### Which biaxial strain in the (001) plane puts the volume per atom of ZrTiPb2O6 (Pmm2) where I want it

I am searching for the biaxial strain in the (001) plane that brings the volume per atom of ZrTiPb2O6 (Pmm2) to 13.615 Å³, within 0.006 Å³. Each run is a PBEsol calculation in VASP. Runs are possible at -1, -0.5, 0, +0.5 and +1 % and at no other setting.

At 0 % the result is 13.584 Å³.

Result is too low. From physics, stretching a crystal usually gives it more volume. Next I ran +0.5 %, and it gave 13.615 Å³. Good enough: the result is within tolerance, and I made two runs in total.